**Matching a desired band gap across crystals that contain indium**

The question here is which of 9 crystals that contain indium has a band gap of 3.5 eV, within 0.1 eV, with the band gap calculated for one candidate at a time at the HSE03 level in the unnamed plane-wave code. Before these calculations, all structures were relaxed using PBEsol. The mean atomic mass of every candidate is already known and is listed in the following table.

```
candidate    structure  mean atomic mass (u)
Sc4In2O9            Cm                 36.90
Al2In2Sb3As       Cmm2                 90.48
InAs          wurtzite                 94.87
In2SbP             R3m                 95.59
InCuSn2O6         Pmm2                 51.18
AlIn6Sb4P3         R3m                 92.56
InSbAsN            R3m                 81.38
InN           wurtzite                 64.41
AlGaIn2O6           R3                 42.23
```

Among crystals that contain indium, earlier results indicate that a higher mean atomic mass mostly goes together with a smaller band gap, which served as a guide in selecting the next candidate. AlIn6Sb4P3 is taken as the first candidate and yields 0.0 eV. The value lies below the target, which points to a candidate whose mean atomic mass is lower. For AlGaIn2O6, with 42.23 u, the result is 3.5 eV. The crystal thus satisfies the requirement, and the search concluded after two runs.